**Adjusting the share of Sn replaced by Bi to reach a target lattice parameter a in NaSn3 (Cu3Au type)**

I looked for the share of Sn replaced by Bi at which NaSn3 (Cu3Au type) has a lattice parameter a of 4.9065 Å, allowing 0.0100 Å either way, using WC in SIESTA 5.4.2. Runs are possible only at the following settings: 0, 16.7, 83.3 and 100 %.

At 100 %, the first calculation gave 4.9349 Å. With the extreme setting of the first run giving too high a result, every remaining candidate lay on a single side of it. Of these, 16.7 % was tried next, and the calculation returned 4.7591 Å. A linear estimate from the last two runs places the target at about 87 %. I ran the nearest available setting, 83.3 %, and obtained 4.9059 Å. With this result the target is met within the tolerance, after three runs.